Determination of the strain along [001] under uniaxial stress yielding a specified volume per atom for HgZnTe2 (P-4m2)

For HgZnTe2 (P-4m2), the strain along [001] under uniaxial stress that brings the volume per atom to 32.932 Å³ within 0.020 Å³ was sought through calculations with PET-OMat-S in UPET 0.3.1. Runs are restricted to the settings -4.5, -3, -1.5 and 0 %.

The first run, at 0 %, gave 33.058 Å³.

The result up to this point was too high. This, together with the fact that stretching a crystal usually gives it more volume, led to -1.5 % being calculated next, and 32.942 Å³ was obtained. This lies within the tolerance, and the search was ended after two runs.